For Ge (P6_3/mmc), the task is to locate the biaxial strain in the (0001) plane that gives a volume per atom of 22.698 Å³, with a tolerance of 0.060 Å³. The runs are done with PBE in Quantum ESPRESSO. The calculations can only be run at the following settings: -3, -2, -1 and 0 %.

At -2 %, the starting point, the result is 23.100 Å³. Our current result is too high. We know from physics that stretching a crystal usually gives it more volume. This points to -3 % as the next setting, and the calculation gives 22.705 Å³. With this value inside the tolerance, the search is complete after two runs.